We search 16 crystals that contain niobium for one whose formation energy equals −3.155 eV/atom within 0.100 eV/atom. Each candidate requires a calculation with PBEsol, carried out in the unnamed code. The following table gives the mean nearest-neighbour distance of the candidates, as obtained in earlier calculations.

```
candidate   structure  mean nearest-neighbour distance (Å)
Nb2CrWN2         P4mm                                2.096
HfTiNb2Si8         Cm                                2.508
TaNbP2           Pmma                                2.515
TiTa2NbN4        P3m1                                2.166
TiNbCu2          Pmmm                                2.651
Ta3NbC4          Cmmm                                2.214
Ti2NbVGe8        C222                                2.589
Sr4NbRhO8        C2/m                                2.111
K2NbVO6            Pm                                1.973
Nb4VC2N3        P-6m2                                2.181
LuNbO4         I4_1/a                                1.942
MgNbMo2          P2/m                                2.689
NbMo3            Cmmm                                2.702
HfNb2V3N6        P3m1                                2.116
HfNbB4         P6/mmm                                2.018
NbIrRu2        P4/mmm                                2.728
```

The choice is guided by earlier results for crystals that contain niobium, which show that those with a larger mean nearest-neighbour distance mostly have a higher formation energy. Starting with HfTiNb2Si8, the formation energy is found to be −0.576 eV/atom. This is too high, so a crystal with a smaller mean nearest-neighbour distance is chosen next: LuNbO4, with a mean nearest-neighbour distance of 1.942 Å. It gives −3.199 eV/atom. Since this is within the tolerance, this crystal is the one that was looked for.